# Search for a specified volume per atom in crystals that contain indium

This section identifies which of 10 crystals that contain indium reaches a volume per atom of 23.06 Å³ to within 0.60 Å³. Each candidate is calculated in turn with PBEsol in the unnamed plane-wave code. For each candidate, the mean atomic mass is available in advance, as listed below.

| candidate | mean atomic mass (u) |
|---|---|
| Al3InN4 (P1) | 31.47 |
| Ga3InP4 (Cm) | 55.99 |
| InSb (wurtzite) | 118.29 |
| InS (Pnnm) | 73.44 |
| InMo3Se3 (P6_3/m) | 91.37 |
| InP (wurtzite) | 72.90 |
| InSe (R3m) | 96.90 |
| InH (CsCl type) | 57.91 |
| InSb (Cmcm) | 118.29 |
| In3Ru (P4_2/mnm) | 111.38 |

For crystals that contain indium, earlier results indicate that the volume per atom is mostly larger where the mean atomic mass is higher. This trend guides the search.

For InH, the first candidate, the volume per atom comes out as 14.81 Å³. The value is too low. We therefore turn to InSe, whose mean atomic mass is higher at 96.90 u, and obtain 29.32 Å³. Drawing a straight line through the last two points gives a mean atomic mass of about 80.08 u for the target. InS, with 73.44 u, is the nearest of those left and gives 23.09 Å³. This crystal is therefore the one sought, found after three runs.